Screening crystals that contain bismuth for a target minimum direct gap

The search covers 13 crystals that contain bismuth. The target is a minimum direct gap of 2.11 eV with a tolerance of 0.09 eV, and each candidate is calculated singly with MS2 in VASP. Before these calculations, all structures had been relaxed with PBEsol. The table below lists the candidates together with their mean atomic mass, which is already known.

| candidate | mean atomic mass (u) |
|---|---|
| Li2NbBiO6 (R3) | 41.18 |
| Li2NbBiO6 (R-3) | 41.18 |
| La2AlBiO6 (I4/m) | 60.98 |
| Sc2AlBiO6 (R3) | 42.19 |
| ScAlBi2O6 (R3) | 58.59 |
| AlBBiAs (R3m) | 80.42 |
| NbPb2BiO6 (Pmm2) | 81.23 |
| AgBiSe2 (R-3m) | 118.70 |
| LaAl2BiO6 (P-3m1) | 49.78 |
| Ca3BiN (Pm-3m) | 68.64 |
| Bi2Se3 (Pnma) | 130.97 |
| Ba2NbBiO6 (Pmm2) | 67.25 |
| Ca4BiSbO (I4mm) | 72.44 |

Earlier work on crystals that contain bismuth links the mean atomic mass to the minimum direct gap inversely. Where the mean atomic mass is higher, the minimum direct gap mostly falls. This guides the selection.

First, ScAlBi2O6 is examined. Its minimum direct gap is 1.87 eV.

The value falls short of the target, so the search moves to a lower mean atomic mass. The next candidate, Sc2AlBiO6, has 42.19 u. It yields 2.83 eV.

A linear estimate from the last two results places the target near a mean atomic mass of 54.49 u. The closest remaining candidate is LaAl2BiO6, at 49.78 u. Its result is 2.67 eV.

The search ends without a match. The results so far and the rule that guided the search put the mean atomic mass of the wanted crystal between 49.78 u and 58.59 u. None of the untried candidates falls in that range. The closest result was that of ScAlBi2O6, at 1.87 eV.